The task is to find, among 15 crystals of space group P4/nmm that contain fluorine, a crystal with a mean nearest-neighbour distance of 2.6635 Å, give or take 0.0100 Å. Calculations with LDA, carried out in GPAW 26.7.0, are made for one candidate after another.

We already have the mean atomic mass for all candidates, and it is listed below.

```
candidate  mean atomic mass (u)
BaClF                      63.9
BaCuSeF                    74.7
BaCuTeF                    86.9
BaCdSbF                    97.6
BaCuSF                     63.0
BaIF                       94.4
SrZnSbF                    73.4
PbClF                      87.2
SrAgTeF                    85.5
BaCdAsF                    85.9
CaClF                      31.5
BaZnSbF                    85.9
BaCdPF                     74.9
BaAgSF                     74.1
BaZnAsF                    74.2
```

The choice of candidates is guided by what earlier results show for crystals of space group P4/nmm that contain fluorine, namely that those with a higher mean atomic mass mostly have a larger mean nearest-neighbour distance. The search begins with SrZnSbF, which yields 2.5677 Å. Because the last value is too low, the next candidate should have a higher mean atomic mass. BaCuTeF, at 86.9 u, is chosen and yields 2.6082 Å. Since the value lies below the target, we turn to a crystal with a higher mean atomic mass, namely BaIF with 94.4 u, and obtain 2.9305 Å. If the last two results are joined by a straight line, the target falls at a mean atomic mass of about 88.2 u. The nearest candidate still available is PbClF, at 87.2 u, with a result of 2.6608 Å. This crystal is therefore the one the search was looking for.